Calculations with SevenNet-0 in SevenNet are used to find out at which share of Hf replaced by Nb the volume per atom of ZrHfZn2 (P4mm) equals 18.43 Å³, to within 0.06 Å³. Calculations are possible at 0, 33.3, 66.7 and 100 %. Settings in between these values are not covered.

Starting at 66.7 %, the calculation returns 18.13 Å³.

The value so far is too low, but one run gives no direction. A second run at 100 % gives 17.66 Å³.

From the last two runs, a linear estimate puts the target at about 45 %. The run is made at 33.3 %, the nearest available setting, and gives 18.46 Å³.

The search is complete after three runs, because this value is within the tolerance.